This search looks for the pressure at which the lattice parameter a of KF (rock salt) equals 5.19 Å, with a tolerance of 0.02 Å. The calculations are done with PBEsol in Quantum ESPRESSO 7.5. No setting other than 0, 2.5, 5, 7.5 and 10 GPa is available for a run.

A first calculation at 0 GPa yields 5.31 Å. The current result is too high, and pressure usually shortens the lattice parameters. This points to 5 GPa as the next setting. The run there gives 5.11 Å. The last two runs, joined by a straight line, meet the target near 3.0 GPa. Of the available settings, 2.5 GPa is closest. It gives 5.19 Å. The target is reached at 2.5 GPa, which gives 5.19 Å.